Using SIESTA 5.4.2 with LDA, we go through 12 crystals that contain phosphorus, one at a time, to find a formation energy of -0.2165 eV/atom within 0.0200 eV/atom.

We already have the mean atomic mass for all candidates, as listed below.

```
candidate  structure  mean atomic mass (u)
Mo3P2C           R32                  60.3
Al2AsP         P-4m2                  40.0
CaCuP       P6_3/mmc                  44.9
Ga4SbAsP2         Cm                  67.2
Mg2PI           P3m1                  51.6
Ga2BP3          Imm2                  40.5
B2PN            P3m1                  16.7
GaInAsP       Pmc2_1                  72.6
MoPN3           Amm2                  33.8
GaInAsP         P3m1                  72.6
In5AsP4          R3m                  77.3
In4As3P           Cm                  89.4
```

Earlier results for crystals that contain phosphorus show that those with a higher mean atomic mass mostly have a higher formation energy. We use this to guide the choice.

The first candidate is MoPN3, with a formation energy of -0.8028 eV/atom. The value falls short, so we look for a higher mean atomic mass. In4As3P has 89.4 u and gives -0.2029 eV/atom. That matches the target of -0.2165 eV/atom, so this is the crystal we were looking for, found after two runs.